The aim is to find the strain along [100] under uniaxial stress at which MoSi2 (I4/mmm) has a product of resistivity and mean free path of 60.1 ×10⁻¹⁶ Ω m², to within 0.1 ×10⁻¹⁶ Ω m². Calculations were carried out with r2SCAN in the unnamed code. Results can be obtained at 0, +0.75, +1.5 and +2.25 %, but not at intermediate or further settings.

A first calculation at +0.75 % gives a value of 61.0 ×10⁻¹⁶ Ω m². The result lies too high, and one run alone does not indicate the direction of change. A second calculation at +1.5 % yields 61.4 ×10⁻¹⁶ Ω m². Since the last change was in the wrong direction, 0 % is tried instead and yields 60.1 ×10⁻¹⁶ Ω m². This agrees with the target of 60.1 ×10⁻¹⁶ Ω m² within the tolerance, and the search ends after three runs.